The target is a work function of 5.350 eV for ZrTiSe4 (single layer). A deviation of up to 0.020 eV is acceptable. We change the share of Se replaced by Te and calculate with PBE in the unnamed plane-wave code. Keep in mind that only a few settings are available. They are 0, 25, 50, 75 and 100 %.

We begin at 75 %. The first run gives 4.913 eV. The target is higher than this. With only one run, the direction is unknown. So we also calculate at 100 %, which yields 4.874 eV. The result moved in the wrong direction. The next run is on the other side, at 25 %. It gives 5.083 eV. We moved in the right direction, but not far enough. The next run is further on, at 0 %. It gives 5.340 eV. That is what we wanted. The target of 5.350 eV is reached within the tolerance, and the search ends after four runs.